### Isotropic strain as a control on the width of the top valence band of KCl (rock salt)

This section traces a search for the isotropic strain at which the width of the top valence band of KCl (rock salt) equals 0.46 eV, within 0.01 eV, based on PBEsol calculations performed in the unnamed code. No settings other than -3, -1.5, -0.5, 0 and +2 % were considered in the runs.

A first calculation at 0 % gives a value of 0.50 eV. This is too high, and a single run does not show which way to go, so a second run is made at -0.5 %. It gives 0.51 eV.

The last two runs, joined by a straight line, point to roughly +2.00 %. At +2 %, the closest setting available, the value is 0.47 eV. That result is close enough to the target, so no further runs are needed. In total the search took three runs.